Finding the biaxial strain in the (10-10) plane that gives Ti4AlCdC2 (P-6m2) a target strain normal to the plane

Calculations with PET-OMAD-S in UPET 0.3.1 are used to find the biaxial strain in the (10-10) plane at which Ti4AlCdC2 (P-6m2) has a strain normal to the plane of 0.41 %, within 0.08 %. Runs are available only at the following settings: -1.6, -0.8, +0.8 and +1.6 %.

The initial run is made at +0.8 % and gives -0.42 %. It is known that a crystal that is stretched in a plane usually gets thinner across it. As the value so far is too low, -1.6 % is the appropriate next setting. It yields 0.86 %. The linear estimate from the last two runs is about -0.76 %. The run at -0.8 %, the closest available setting, gives 0.39 %. The result matches the target 0.41 % within the tolerance, so no further runs are needed.